For ZrS2 (single layer) I look for the biaxial strain in its plane that brings the minimum optical phonon frequency to 141 cm⁻¹, give or take 3 cm⁻¹, using GFN1-xTB in tblite. My calculations are restricted to -1.5, 0, +1.5 and +3 %, so the answer has to come from those runs.

Starting point: +3 %, giving 77 cm⁻¹. The first run already sat at an end of the available settings and gave a value that is too low. Only one direction is left to try. I took +1.5 %, which gives 103 cm⁻¹. Drawing a straight line through the last two results, I expect the target near -0.7 %. I run the closest setting, 0 %, and get 124 cm⁻¹. From a straight line through the last two runs the target should lie at about -1.2 %. At -1.5 %, the closest I can use, I get 143 cm⁻¹. Close enough to 141 cm⁻¹. I stop the search after four runs.